## Electron affinity of MgS (wurtzite) as a function of thickness of a film with (11-20) faces

For MgS (wurtzite), which thickness of a film with (11-20) faces gives an electron affinity of 2.984 eV? Within 0.009 eV is close enough. Calculations with PBEsol in GPAW 26.7.0 will tell. Only a fixed set of settings is allowed: 6, 10.1, 14.1 and 18.1 Å.

At 14.1 Å, the starting point, the value is 3.151 eV. That is too high. A second point is needed to see the trend. At 10.1 Å the value is 3.103 eV. Right direction, too small a step. The next run is at 6 Å, further on, and gives 2.988 eV. This is within the tolerance, so the search ends.